The mean nearest-neighbour distance of ThP (CsCl type) is to be brought to 3.090 Å, within 0.004 Å. The required share of P replaced by As is found by runs with PBEsol, done in the unnamed plane-wave code. The runs are limited to 0, 25, 50, 75 and 100 %.

First, 75 % is tried. It gives 3.101 Å.
Too high a value is obtained. One run does not show the direction. A second run is therefore made at 25 %, with 3.059 Å.
Between 25 % and 75 %, the target is crossed. Next, 50 % is chosen. The result is 3.080 Å.
Between 50 % and 75 %, no further settings are available. The target of 3.090 Å falls between their results, but neither is within the tolerance. The closer value, 3.080 Å, is given by 50 %. By a straight line between the two results, the target would be reached at about 62 %.